## A search among films that contain germanium for a wanted ionisation energy

There are 15 films that contain germanium to choose from. The aim is an ionisation energy of 6.89 eV, within 0.10 eV. Candidates are calculated one after the other with PBEsol in GPAW.

For each candidate, the mean nearest-neighbour distance has already been calculated. We collect these values here.

| candidate | crystal structure | film | mean nearest-neighbour distance (Å) |
|---|---|---|---|
| ZrPtGe(110) | half-Heusler | 4.3 Å | 2.5487 |
| SiGeO4(010) | Cmmm | 15.3 Å | 1.8092 |
| GeSn2C(11-20) | R3m | 5.8 Å | 2.1879 |
| Ge2SnS3(11-20) | P3m1 | 5.8 Å | 2.4050 |
| Ge3TeSeS(010) | Cm | 4.0 Å | 2.5313 |
| Ge2SnSe2S(11-20) | P3m1 | 4.0 Å | 2.5274 |
| PtGeO3(010) | Cc | 5.9 Å | 1.8686 |
| Ge2SnPb(100) | Pmn2_1 | 4.4 Å | 2.6564 |
| SiGeN2O(100) | P2_1 | 4.8 Å | 1.6675 |
| Si2GeSnC2(010) | Cm | 6.9 Å | 1.9711 |
| SiGe3F(010) | – | 13 Å, H-capped, F at the surface | 2.1460 |
| Si3GeC2(100) | C2 | 5.0 Å | 1.9492 |
| In2Ge2O7(110) | C2/m | 15.7 Å | 1.8388 |
| GeO2(001) | rutile | 4.3 Å | 1.8003 |
| MgGeO3(0001) | R-3 | 18.3 Å | 1.9066 |

The choice is guided by a trend. For films that contain germanium, those with a larger mean nearest-neighbour distance mostly show a lower ionisation energy.

1. First, Ge3TeSeS(010) is calculated. Its ionisation energy is 4.83 eV.
2. Too low. We move to a smaller mean nearest-neighbour distance and select Si2GeSnC2(010), with 1.9711 Å. There the value is 4.81 eV.
3. This result for Si2GeSnC2(010) runs against the rule of thumb. Other factors besides the mean nearest-neighbour distance play a part. The search proceeds. To bring the value up I go to a smaller mean nearest-neighbour distance: SiGeN2O(100) at 1.6675 Å gives 6.94 eV.

This is the crystal we were looking for.